### Which pressure gives Pt3Sn (Cu3Au type) the bulk modulus we want

Using PBEsol in VASP, we look for the pressure at which Pt3Sn (Cu3Au type) reaches a bulk modulus of 262.10 GPa, allowing 3.00 GPa either way. The available settings are 0, 3, 6, 9 and 12 GPa, and no others can be run.

The first result, at 0 GPa, is 231.16 GPa. With the first run at one end of the range and its value too low, the remaining choices all lie on one side. Running 6 GPa gives 262.94 GPa. That lands within the tolerance, so we are done after two runs. For reference, interpolation between the runs gives about 5.84 GPa for exactly 262.10 GPa.